Adjusting the share of Gd replaced by Y to set the band gap of GdScO3 (Pnma)

We sought the share of Gd replaced by Y at which the band gap of GdScO3 (Pnma) reaches 4.670 eV, within 0.030 eV, using SCAN+rVV10 calculations in VASP 6.6.1. Prior to these calculations, all structures were relaxed with PBEsol. Runs can be carried out only at 0, 50, 75 and 100 %, with no intermediate settings.

At 100 %, the initial run returns 5.121 eV. With the first run placed at one end of the range of settings and its result too high, all remaining candidates lie on a single side. Among them, 50 % comes next, and it gives 4.658 eV. With this result inside the tolerance, the search stops, having taken two runs in total.